At which biaxial strain in the (0001) plane does the density of GaIn6As7 (R3m) reach 5.223 g/cm³, within 0.008 g/cm³? This question is answered by calculations with PBE in VASP. Only the settings -0.5, 0, +0.5 and +1 % can be used in the calculations.

Starting at +1 %, the value comes out as 5.207 g/cm³. Because the current value is too low and stretching a crystal usually lowers its density, the setting is moved accordingly. The run at +0.5 % gives 5.245 g/cm³. The results for the neighbouring settings +0.5 % and +1 % enclose the target of 5.223 g/cm³, but both miss the tolerance. Of the two, +1 % is closer, at 5.207 g/cm³. A linear fit between them suggests that the target would be met at about +0.79 %.